### Screening crystals that contain manganese for a given net spin moment per atom

Target: a net spin moment per atom of 1.9 μB, within 0.1 μB. Candidates: 13 crystals that contain manganese. Each is calculated in turn with PBE in VASP 6.6.1.

Known density of states near the Fermi level, taken from earlier calculations, per candidate:

```
candidate,structure,DOS within 0.2 eV of the Fermi level (states/eV per atom)
MnFe4Co2,Fmm2,1.003
YMnSi,P4/nmm,0.743
LaMn2Ge2,I4/mmm,0.673
GdMnPb,P6_3/mmc,1.551
MgMn2Ir,Ama2,0.983
MnIrBi2O6,P4mm,0.365
Mn3GaFe3Bi,P-6m2,0.874
MnNiGeSn,F-43m,0.873
Mn2BeSeS2,P3m1,0.304
MnInNiSn,F-43m,0.465
MnFe3Ni4,I4/mmm,0.924
Cs2NaMnF6,Fm-3m,0.504
Mn3AlC,Pm-3m,0.766
```

For crystals that contain manganese, density of states near the Fermi level and net spin moment per atom mostly rise together: a higher density of states near the Fermi level, a larger net spin moment per atom. This guides which candidate comes next.

YMnSi is calculated first. It gives 0.6 μB. Too low, so the search moves to a higher density of states near the Fermi level. MnFe4Co2 has 1.003 states/eV per atom and gives 2.0 μB. That matches 1.9 μB. Search done after two runs.